### The minimum direct gap across films that contain germanium: looking for a given value

This section searches 16 films that contain germanium for one with a minimum direct gap of 4.3 eV. A deviation of 0.1 eV is allowed. Each candidate is calculated separately with PBEsol in Quantum ESPRESSO.

For each candidate, the mean nearest-neighbour distance is already known from earlier work. The table shows these values.

| candidate | crystal structure | film | mean nearest-neighbour distance (Å) |
|---|---|---|---|
| ZnGeO3(11-20) | R3c | 5.0 Å | 1.8687 |
| TiGeO4(001) | I4_1/a | 7.7 Å | 1.8146 |
| Al2SiGeO7(010) | Cm | 3.9 Å | 1.7555 |
| SiGeO4(010) | Pc | 5.1 Å | 1.6520 |
| GeTe(11-20) | R3m | 8.3 Å | 2.7735 |
| Sc2HfGeO7(010) | Cm | 4.4 Å | 1.8683 |
| Sc2GeTe3Se(100) | Imm2 | 5.7 Å | 2.6654 |
| Sc2GeTe4(100) | I-4m2 | 14.6 Å | 2.8048 |
| MgGeN2(11-20) | R3m | 9.6 Å | 1.8566 |
| Sc2GeTe2Se2(100) | Imm2 | 8.4 Å | 2.6561 |
| GeO2(100) | P4_12_12 | 5.0 Å | 1.7615 |
| SnGeSiC(11-20) | P3m1 | 3.7 Å | 1.9917 |
| PtGeSe(100) | Pca2_1 | 6.0 Å | 2.4020 |
| Zn2GeO4(110) | I-42d | 7.6 Å | 1.8075 |
| Al2Ga2GeO8(001) | C2/m | 22.9 Å | 1.8334 |
| ZnGeN2(010) | P2_1/c | 12.7 Å | 1.8687 |

Earlier results for films that contain germanium show a trend. Those with a larger mean nearest-neighbour distance mostly have a smaller minimum direct gap. We use this to guide the choice.

The search begins with PtGeSe(100). Its minimum direct gap is 1.3 eV. Since the value is too low, the search moves to a smaller mean nearest-neighbour distance. The next candidate is SiGeO4(010), with 1.6520 Å. It gives 4.2 eV. The target of 4.3 eV is met within the tolerance. The search over crystals took two runs.